# Dependence of the film height of SnS2 (single layer) on the biaxial strain in its plane

To determine the biaxial strain in its plane at which SnS2 (single layer) attains a film height of 2.983 Å, within 0.006 Å, a series of LDA calculations was carried out in GPAW. Only the settings -2.4, -1.2, 0, +1.2 and +2.4 % can be examined, as the runs are restricted to these values.

At -2.4 %, the initial run yields 2.996 Å.

With the first run placed at one end of the range of settings and its result too high, the remaining candidates all lay on one side, and the following run, at -1.2 %, gave 2.965 Å.

No available setting meets the target of 2.983 Å within the tolerance. It falls between the results of the adjacent settings -2.4 % and -1.2 %, of which -2.4 % comes closest with 2.996 Å. Linear interpolation between them places the target at roughly -1.9 %.